TiAlIrRu (P4mm): setting the volume per atom with the strain along [001] under uniaxial stress

At what strain along [001] under uniaxial stress does the volume per atom of TiAlIrRu (P4mm) come to 14.01 Å³, within 0.02 Å³? Calculations with PBEsol in VASP answer this. The available settings are limited to -1.5, 0, +1.5 and +3 %.

Our first try is at -1.5 %, which gives 13.70 Å³. Our current value is too low, and stretching a crystal usually gives it more volume. The search therefore moves to +1.5 %, which gives 13.90 Å³. A linear estimate from the last two runs points to about +3.1 %. The nearest setting we can use is +3 %, and it gives 14.00 Å³. That does it: +3 % gives 14.00 Å³, close enough to the target of 14.01 Å³. In all, we made three runs.